Which pressure gives SrTiGa2Pt2 (Imm2) the right lattice parameter b

We want to find the pressure at which SrTiGa2Pt2 (Imm2) has a lattice parameter b of 8.30 Å, give or take 0.01 Å. To get there, we run PET-OMAD-S in UPET 0.3.1. Keep in mind that the choices are 0, 0.5, 1 and 2 GPa. We can't do a run at any other setting.

At 0 GPa, the result is 8.39 Å. So far the result is too high. The physics helps here: pressure usually shortens the lattice parameters. Following that, we pick 1 GPa, which comes out at 8.34 Å. A straight line through the last two runs hits the target at about 1.80 GPa. The nearest setting we can use is 2 GPa, which gives 8.30 Å. That's within the tolerance of the target, so we can stop here.